# Searching crystals of space group Pmn2_1 for a chosen longitudinal speed of sound

The question is which of 13 crystals of space group Pmn2_1 has a longitudinal speed of sound of 4.964 km/s, within 0.100 km/s. We calculate the longitudinal speed of sound one candidate at a time, with PET-OMAD-S in UPET. Before choosing, we list the mean nearest-neighbour distance of each candidate, which earlier calculations have already provided.

```
candidate	mean nearest-neighbour distance (Å)
InCuAg2	2.79
YHO2	1.46
Si2Ge3Sn	2.42
In2SbAs	2.68
Cu2AgSn	2.70
Cu2BiSbS4	2.33
Ge3C	2.02
CuAg2Pb	2.78
MgHg2S3	2.49
MgCdW2O6	2.02
InPd2P	2.50
Li3BiO4	1.96
MgPb2S3	2.66
```

Among crystals of space group Pmn2_1, a larger mean nearest-neighbour distance has mostly gone with a lower longitudinal speed of sound in earlier results. We use this to decide which candidate to try.

The search begins with YHO2, whose longitudinal speed of sound turns out to be 6.524 km/s. Too high. The next candidate, Ge3C, has a larger mean nearest-neighbour distance of 2.02 Å and gives 5.608 km/s. From a linear estimate based on the last two results, the target lies at a mean nearest-neighbour distance of about 2.41 Å. The nearest remaining candidate, Si2Ge3Sn with 2.42 Å, gives 4.924 km/s. This is the crystal we were looking for, and the search ends here.